The aim is to find the biaxial strain in the (001) plane that brings the volume per atom of ZnTe (zinc blende) to 28.789 Å³, within 0.030 Å³. Each run is a PBE+D3(BJ) calculation in CP2K 2026.2. For reference, the available settings are 0, +0.8, +1.6 and +2.4 %, and no others.

A first run is made at 0 %. The result is 28.615 Å³. It is known that stretching a crystal usually gives it more volume. With the current value too low, the next setting to try is +1.6 %, which yields 28.984 Å³. A linear estimate based on the two most recent runs points to about +0.75 %. Running at the nearest setting, +0.8 %, gives 28.804 Å³. With this, the target of 28.789 Å³ is reached within the tolerance, and no further runs are needed.